The aim is to find the biaxial strain in the (0001) plane that brings the band gap of LuYAl2O6 (P-3m1) to 3.67 eV with a tolerance of 0.01 eV. Calculations are carried out at the PBE level in Quantum ESPRESSO 7.5. The settings considered here are limited to -1, 0, +1 and +2 %.

A first run is performed at -1 % and gives 3.75 eV. The starting setting lay at the end of the available range and produced a value that was too high. Only settings on one side are thus admissible, and +1 %, tested next, gives 3.60 eV. A linear estimate from the two latest runs gives approximately +0.1 %. Running at the nearest available setting, 0 %, yields 3.67 eV. Agreement with 3.67 eV is thus achieved within the tolerance, concluding the search after three runs.